# Finding the biaxial strain in the (0001) plane that gives SiC (P6_3mc) a chosen mean nearest-neighbour distance

At what biaxial strain in the (0001) plane does the mean nearest-neighbour distance of SiC (P6_3mc) reach 1.8890 Å, to within 0.0005 Å? We answer this with calculations using LDA in VASP 6.6.1. We can carry out runs at 0, +0.75, +1.5 and +2.25 % and at no other settings.

The first run, at 0 %, gives 1.8773 Å. So far the value is too low. Physics gives a clear hint here: stretching a crystal usually moves its atoms apart. Following that hint, we move to +0.75 % and obtain 1.8855 Å. The result has moved towards the target without reaching it, so we go further, to +1.5 %, and find 1.8878 Å. Since we are closer but not yet there, the next run goes further, to +2.25 %. It gives 1.8891 Å. That is close enough to the target of 1.8890 Å, so we stop.

To keep track of the procedure, the table below shows every run in turn, from the first to the last.

\begin{tabular}{lr}
\hline
strain (\%) & mean nearest-neighbour distance (Å) \\
\hline
0 & 1.8773 \\
0.75 & 1.8855 \\
1.5 & 1.8878 \\
2.25 & 1.8891 \\
\hline
\end{tabular}